## Which of the crystals that contain sulfur has the wanted band gap

The task is to find, among 11 crystals that contain sulfur, a crystal with a band gap of 2.61 eV, to within 0.10 eV. Each candidate is calculated separately with PBE in GPAW 26.7.0. Before these calculations, each structure had been relaxed with PBEsol. The table below gives the mean atomic mass of each candidate, which is known in advance.

```
candidate,structure,mean atomic mass (u)
HgS,P6_3mc,116.3
Zr2HfTiS8,C222,55.4
Na2S,antifluorite,26.0
FeCo8Se4S4,I4/mmm,57.1
MgZn5S6,P3m1,45.3
HgPbS2,P3m1,118.0
Pb4TeSeS2,C2/m,137.4
Ti2SO,Imm2,35.9
AlGaS3,Cm,38.6
Au3SbS3,R3c,115.5
SiS2,I-42d,30.7
```

Among crystals that contain sulfur, a higher mean atomic mass has mostly gone with a smaller band gap in earlier results. This helps us decide which candidate to try.

We start the search with HgS and obtain 0.00 eV.

That is too low, so next we pick a crystal with a lower mean atomic mass: Na2S, at 26.0 u. It gives 2.61 eV.

This crystal meets the target of 2.61 eV. The search took two runs.